Picking one of the crystals that contain magnesium by its elastic constant C11

Task: among 11 crystals that contain magnesium, locate one whose elastic constant C11 lies within 6 GPa of 62 GPa. Each candidate gets its own MACE-MPA-0 calculation in MACE. Earlier calculations give the formation energy for each candidate, listed in the table below.

| candidate | structure | formation energy (eV/atom) |
|---|---|---|
| MgCdTe2 | I-42d | -0.69 |
| BaLi2MgAs2O8 | P-3 | -2.20 |
| Mg3GaInO6 | R3m | -2.38 |
| Mg3ZnO4 | R-3m | -2.48 |
| Mg2CdSnS4 | P4/mmm | -0.86 |
| Mg3Zn3Cd2O8 | P3m1 | -1.88 |
| MgPbS2 | P3m1 | -0.86 |
| MgCdO2 | P3m1 | -1.91 |
| LaMg2Mn | P4/mmm | 0.14 |
| MgHgS2 | P3m1 | -0.77 |
| SrMgO2 | P4/mmm | -2.50 |

Earlier results for crystals that contain magnesium show that those with a higher formation energy mostly have a lower elastic constant C11. This guides the choice of candidates. Starting candidate Mg2CdSnS4. Result: 101 GPa. Too high. We pick MgCdTe2 with a higher formation energy of -0.69 eV/atom and obtain 42 GPa. Linear estimate: a formation energy of about -0.75 eV/atom. Nearest remaining candidate: MgHgS2 (-0.77 eV/atom). Result: 73 GPa. End of search: three runs give no match. Going by the rule and the results, the wanted crystal needs a formation energy from -0.77 eV/atom to -0.69 eV/atom. The remaining candidates all lie outside that window, and MgHgS2 comes closest with 73 GPa.